For Zr6NbN7 (R-3m), the biaxial strain in the (0001) plane giving a volume per atom of 11.39 Å³, within 0.01 Å³, was sought. The runs used PBEsol in Quantum ESPRESSO. Runs were available for -1.5, -1, -0.5 and 0 %, and only for these.

At 0 %, the starting point, the result was 11.58 Å³.

It is known that stretching a crystal usually gives it more volume. With the value too high, −1 % was chosen next and gave 11.46 Å³.

A linear estimate from the last two runs put the target at about −1.58 %. The run was made at −1.5 %, the closest setting available, and gave 11.39 Å³.

Since this met the target within the tolerance, the search was complete after three runs.